For TiO2 (I4_1/amd), the share of Ti replaced by Sn is adjusted until the calculated density lies within 0.10 g/cm³ of 6.17 g/cm³. All runs use SCAN+rVV10 in VASP. Calculations are available only at the following settings: 0, 25, 50, 75 and 100 %.

A first calculation at 0 % returns 3.89 g/cm³. With 50 %, the next run gives 5.08 g/cm³. This setting was chosen because the first run, made at the outermost available setting, gave a value below the target, which leaves settings on one side only. From the last two runs a linear estimate gives about 96 %, so the next run is at 100 %, the nearest setting to it. It returns 6.16 g/cm³. The deviation from 6.17 g/cm³ is within the tolerance. The search is complete after three runs.

The table gives every run in order of execution.

<table>
<tr><th>share replaced (%)</th><th>density (g/cm³)</th></tr>
<tr><td>0</td><td>3.89</td></tr>
<tr><td>50</td><td>5.08</td></tr>
<tr><td>100</td><td>6.16</td></tr>
</table>